## Finding the biaxial strain in the (001) plane at which ZrHf3O8 (I-42m) reaches a target minimum direct gap

We look for the biaxial strain in the (001) plane at which ZrHf3O8 (I-42m) has a minimum direct gap of 4.21 eV. A difference of 0.02 eV is allowed. The runs use LDA in VASP. We did not relax the structures again. They had been relaxed with r2SCAN before. The choice is limited to -2, -1, 0, +1 and +2 %. A run at a setting in between is not possible.

We start at 0 %. The result is 4.40 eV.

The value is too high. We do not yet know the direction, so a second run is made at +2 %. The result is 4.00 eV.

Fit a straight line to the last two points. It predicts the target at about +1.0 %. So we try +1 %, which gives 4.22 eV.

This is close enough to 4.21 eV. The search ends after three runs.